## Finding the biaxial strain in the (11-20) plane that gives HfMoN2 (P-3m1) a chosen strain normal to the plane

At what biaxial strain in the (11-20) plane does the strain normal to the plane of HfMoN2 (P-3m1) come to -0.960 %, give or take 0.200 %? This search answers the question with SevenNet-l3i5 calculations run in SevenNet 0.13.0. Runs are available at -1.6, -0.8, +0.8 and +1.6 % and at no other settings.

At -0.8 %, the starting point, the calculation yields 1.037 %. The value obtained so far is too high. Since a crystal that is stretched in a plane usually gets thinner across it, the next run uses +1.6 %, which gives -1.869 %.

Fitting a straight line through the last two runs, we expect the target near +0.85 %. The closest setting available is +0.8 %, and there the result is -0.973 %. With this result inside the tolerance, we stop after three runs.